Question: which of these 11 crystals of space group Fmm2 reaches a band gap of 1.2 eV, within 0.1 eV? We answer it with PBEsol in Quantum ESPRESSO, one candidate per run. For each candidate, the volume per atom is known from earlier work. Here are the values.

| candidate | volume per atom (Å³) |
|---|---|
| Cs2Pb2Br5Cl | 38.2 |
| NbW2Mo2 | 15.8 |
| WMoO5 | 17.6 |
| Al2GaIn5P8 | 23.3 |
| Ca12BiSb3P2O3 | 23.8 |
| Y2Sc4GaInN8 | 12.0 |
| Na4Mg2SeS3 | 25.4 |
| Nb3W2Mo2 | 16.3 |
| VTl3Se2S2 | 26.8 |
| Al3InAu2 | 18.2 |
| Si2SnC | 18.5 |

For crystals of space group Fmm2, earlier results show that a larger volume per atom mostly goes with a larger band gap. We use this to pick the next candidate.

The search begins with Cs2Pb2Br5Cl, which gives 1.7 eV.

The result is too high. Next comes a crystal with a smaller volume per atom. We take VTl3Se2S2 (26.8 Å³) and get 1.3 eV.

This matches the target of 1.2 eV. The search ends here.